The search concerned 10 crystals of three elements. An onset of strong absorption of 5.5 eV, with a tolerance of 0.1 eV, was to be found, and the candidates were calculated one at a time at the SCAN level with VASP. The candidates are listed below together with their minimum direct gap, taken from earlier calculations.

```
candidate         minimum direct gap (eV)
Ba3PbO4 (Amm2)                       2.64
LiNbO3 (P4mm)                        2.98
Ba3SnO4 (Amm2)                       2.70
AgNbO3 (P4mm)                        1.95
Ba2SnO4 (I4/mmm)                     3.72
LaAlO3 (R-3c)                        4.53
CdSiAs2 (I-42d)                      1.02
MgSiAs2 (I-42d)                      1.49
AgGaS2 (I-42d)                       1.45
Ca2GeO4 (I4/mmm)                     4.30
```

Since, for crystals of three elements, a larger minimum direct gap has mostly been accompanied by a higher onset of strong absorption in earlier results, candidates are chosen with this in view.

A first calculation for AgNbO3 gave 2.9 eV. Since the last result was too low, a candidate with a larger minimum direct gap was taken. For LaAlO3 (4.53 eV), 5.5 eV was obtained. This crystal is therefore the one that was sought, and the search is ended.